## Biaxial strain in the (0001) plane needed to reach a target basal-plane lattice thermal conductivity at 300 K in InAlN2 (R3m)

The task is to find the biaxial strain in the (0001) plane at which InAlN2 (R3m) has a basal-plane lattice thermal conductivity at 300 K of 92 W/(m K), to within 2 W/(m K). The calculations use PET-OMAD-S in UPET. The runs were limited to -1.6, -0.8, 0, +0.8 and +1.6 %, and any answer has to be chosen from among these settings.

We begin at 0 %, where the calculation gives 80 W/(m K). Since the result is too low and a single run gives no direction, the next calculation is at +1.6 %. The result is 65 W/(m K). From the last two runs, a linear estimate places the target at roughly -1.28 %. The next run is at -1.6 %, the closest available setting, and yields 97 W/(m K). A straight line through the last two runs reaches the target at about -1.10 %. The nearest available setting is -0.8 %, which gives 88 W/(m K). Here the target falls in a gap. The results for the neighbouring settings -1.6 % and -0.8 % lie on either side of 92 W/(m K), and neither is within the tolerance. The nearest is -0.8 %, which gives 88 W/(m K). A linear estimate between the two places the target at roughly -1.16 %.